We sought the shear strain between [0001] and [1-100] at which the band gap of AlGa5P6 (P3m1) reached 2.6 eV to within 0.1 eV, using GLLB-SC calculations in GPAW. Structural relaxation had been done separately, with PBEsol. The available runs covered 0, +2.25, +4.5 and +6.75 % and no other settings.

We started at +4.5 %, which gave 2.1 eV. Too low, with no direction known from one run: the next run was at +6.75 % and gave 1.8 eV.

A straight line through the last two runs reached the target at about +0.8 %. The nearest available setting was 0 %, which gave 2.6 eV. That result lay close enough to the target of 2.6 eV, so no further runs were made.

All runs are collected in the following table in the order they were carried out.

| strain (%) | band gap (eV) |
|---|---|
| 4.5 | 2.1 |
| 6.75 | 1.8 |
| 0 | 2.6 |